**Adjusting the pressure to reach a set density in Fe3CoNi2 (Pmmm)**

At which pressure does the density of Fe3CoNi2 (Pmmm) come to 8.532 g/cm³, within 0.020 g/cm³? This was determined from PBE calculations performed in VASP 6.6.1. Runs are available at 0, 2.5, 5 and 7.5 GPa and at no other settings.

At 0 GPa, the initial run gave a value of 8.416 g/cm³. The next setting, 5 GPa, was selected on physical grounds: the value so far was too low, and pressure raises the density. This run gave 8.630 g/cm³. A straight line through the last two points reaches the target at about 2.7 GPa. The nearest available setting is 2.5 GPa, which gave 8.524 g/cm³. With this value inside the tolerance, the search was concluded.